Data for Ge4Te3Se (Pm): mean nearest-neighbour distance against pressure

Calculations with PBEsol in GPAW were used to determine the pressure at which the mean nearest-neighbour distance of Ge4Te3Se (Pm) reaches 2.7163 Å, within 0.0006 Å. No settings other than 0, 2, 4 and 6 GPa were considered in the calculations.

The search is started at 4 GPa, where 2.7213 Å is obtained. The next run used 6 GPa, which gave 2.7166 Å. This setting was chosen on the side indicated by physics, since pressure usually brings the atoms closer together and the preceding value was too high. This value lies within the tolerance, so the search was concluded after two runs.